This search aimed to find the biaxial strain in the (0001) plane that brings the in-plane stress of Ta2Mo4CN5 (P3m1) to -7.0 GPa, within 1.0 GPa. All runs used PBE in VASP 6.6.1. Calculations could be set up at -2, -1, +1 and +2 % and at no other settings.

The search began at -2 %. The result was -14.2 GPa. Because more stretching needs more tensile stress and the last result was too low, the next setting followed directly: -1 %. Its run gave -6.8 GPa. This was within the tolerance, so the search ended after two runs.